# Tuning Cd3HgTe4 (P3m1) to a chosen volume per atom by varying the biaxial strain in the (0001) plane

Our aim is a volume per atom of 34.780 Å³ for Cd3HgTe4 (P3m1), within 0.030 Å³. The setting to vary is the biaxial strain in the (0001) plane, and each run is a PBEsol calculation in VASP 6.6.1. Runs can be done at -0.5, 0, +0.5 and +1 %, but not at any setting in between or beyond.

The first run, at 0 %, gives 34.339 Å³.

So far the value is too low. Since stretching a crystal usually gives it more volume, the next setting to try is +1 %, which gives 34.761 Å³. That meets the target: at +1 % the result is 34.761 Å³, after two runs in total.